**The pressure at which Al4GaAsP4 (R3m) attains a prescribed lattice parameter c**

The lattice parameter c of Al4GaAsP4 (R3m) is to be brought to 47.71 Å, within 0.06 Å, by choosing the pressure. Calculations use PBEsol in the unnamed code. Only the settings 0, 2, 4, 6 and 8 GPa are available for calculation.

A first calculation at 2 GPa gives 47.31 Å. The search has so far given a value that is too low. We used the fact that pressure usually shortens the lattice parameters to choose the next setting. That setting is 0 GPa. The result is 47.68 Å. This result matches the target of 47.71 Å within the tolerance. The search ends here, after two runs.